Target: an effective hole mass of 0.37 mₑ (tolerance 0.02 mₑ) among 10 crystals that contain tellurium. I run PBE in VASP 6.6.1 on one candidate after another.

The band gap of every candidate is known from earlier calculations. I list them here.

| candidate | structure | band gap (eV) |
|---|---|---|
| Mg5TeS4 | I-4m2 | 1.64 |
| Cs2Y2Cd2TeSe5 | Amm2 | 1.94 |
| Na2YTe2F | Cmmm | 0.94 |
| Mg4ZnHg3Te6Se2 | Cm | 0.62 |
| Zn6HgTe7 | R3m | 0.36 |
| Mg3Cd4Te6Se | R3m | 0.72 |
| Be2Cd2Te3Se | R3m | 0.84 |
| Bi2Sb2Te5Se | Pm | 0.45 |
| Be3Cd4Te6Se | R3m | 0.75 |
| SnPTe3 | P2_1/c | 0.49 |

In earlier results for crystals that contain tellurium, band gaps and effective hole masses mostly rise together, a larger band gap with a larger effective hole mass. That guides which candidate I try.

For Mg3Cd4Te6Se, the first candidate, the effective hole mass is 0.31 mₑ. That is below the target. I move to a larger band gap and take Be2Cd2Te3Se (0.84 eV), which gives 0.32 mₑ. Too low, so next a crystal with a larger band gap: Na2YTe2F, at 0.94 eV. It gives 0.67 mₑ. No match found. I made three runs in total. The data so far and the search rule suggest the crystal should have a band gap from 0.84 eV to 0.94 eV, but every candidate left untried falls outside that range. The closest was Be2Cd2Te3Se (0.32 mₑ).